Target: a minimum direct gap of 0.82 eV for Sc4InB2N7 (Cm), with a tolerance of 0.01 eV. The setting to vary is the biaxial strain in the (001) plane, and the calculations use BLYP in SIESTA 5.4.2. Structural relaxation was done beforehand, with PBE. The settings available for the runs are -1, -0.5, 0, +0.5 and +1 %, and no others.

We start at 0 % and get 0.95 eV.
Too high so far. To learn which way to move, we add a run at +0.5 %, which gives 1.01 eV.
Following a straight line through the two latest results, the target should lie near −1.08 %. The run at −1 %, the nearest setting, gives 0.82 eV.
That result is close enough to the target of 0.82 eV, and we stop after three runs.